**On the strain along [010] under uniaxial stress required for a given mean nearest-neighbour distance in NbWO4 (Cmmm)**

This page records a search for the strain along [010] under uniaxial stress that brings the mean nearest-neighbour distance of NbWO4 (Cmmm) to 1.980 Å (tolerance 0.001 Å), using PBEsol as implemented in GPAW. Only the following settings can be computed: -1.5, -1, -0.5 and 0 %.

At 0 %, the initial calculation yields 1.989 Å. So far the value is too high. It is known that stretching a crystal usually moves its atoms apart. The search therefore continues with -1 %, and the result is 1.980 Å. As this lies within the tolerance around the target value, 1.980 Å, the search stops here after two runs.